At which pressure does the maximum atomic spin moment of Fe (I4/mmm) reach 1.49 μB, within 0.01 μB? PBE calculations in VASP 6.6.1 answer this. The available settings are 0, 1.5, 3 and 6 GPa, and no others.

A first calculation at 6 GPa yields 1.44 μB. Since the first run, at an extreme setting, came out too low, the search can only move in one direction. 1.5 GPa is next and yields 1.53 μB. A linear estimate based on the last two runs gives about 3.5 GPa. The closest setting available is 3 GPa, with 1.50 μB. That meets the target 1.49 μB within the tolerance. Search complete after three runs.